## Identification of a crystal with a specified change in volume per atom among phosphorus-doped crystals

The aim is to identify which of 10 phosphorus-doped crystals has a change in volume per atom of 3.139 % within 0.200 %. Candidates are calculated one after another with PET-OMat-S+D3(BJ) in UPET.

The following table lists the distance to the site's neighbours of every candidate, as known from earlier calculations.

```
candidate	crystal structure	defect	mean distance to neighbours (Å)
Cd4SeS3	R3m	P-doped, cell of 32 atoms	2.47
Li2O	Pnma	P-doped, cell of 48 atoms	2.26
Mo4TeSeS6	P3m1	P-doped, cell of 36 atoms	2.45
Ga3InS4	P3m1	P-doped, cell of 32 atoms	2.33
NaAlH2CO5	Imma	P-doped, cell of 40 atoms	1.76
GeSnSe3S	P3m1	P-doped, cell of 24 atoms	2.46
SiC3	R3m	P-doped, −0.75% biaxial strain in the (0001) plane, cell of 28 atoms	1.94
Al2In3As5	Cm	P-doped, cell of 30 atoms	2.51
Mg8SiGe3	Pm-3m	P-doped, cell of 24 atoms	2.74
Zn2SeS	P6_3mc	P-doped, cell of 32 atoms	2.28
```

Earlier results for phosphorus-doped crystals show that those with a larger distance to the site's neighbours mostly have a smaller change in volume per atom. This is used to guide the choice of candidates.

For P-doped Ga3InS4, the first candidate, the calculated change in volume per atom is -0.172 %. The last result falls short of the target. A candidate with a smaller distance to the site's neighbours is therefore calculated: P-doped SiC3 (1.94 Å), which yields 1.605 %. This result is below the target, so a crystal with a smaller distance to the site's neighbours is taken next: P-doped NaAlH2CO5, whose distance to the site's neighbours is 1.76 Å. It gives 3.227 %. The search ends here, since this crystal reaches the target of 3.139 % within the tolerance after three runs.